We search for the biaxial strain in the (0001) plane that brings the strain normal to the plane of In2S3 (P-3m1) to -1.208 % ± 0.200 %. All runs use PET-OMat-S+D3(BJ) in UPET. The available settings are -2, -1, +1 and +2 %. No other settings can be run.

At +2 %, the first run gives -1.791 %. So far the value is too low. We know that a crystal that is stretched in a plane usually gets thinner across it. The search therefore moves to +1 % and obtains -0.886 %. Between +1 % and +2 % there is no further setting to try. Their results enclose -1.208 %, yet neither is within the tolerance. The closer one is +1 %, at -0.886 %. A linear estimate places the target near +1.4 %.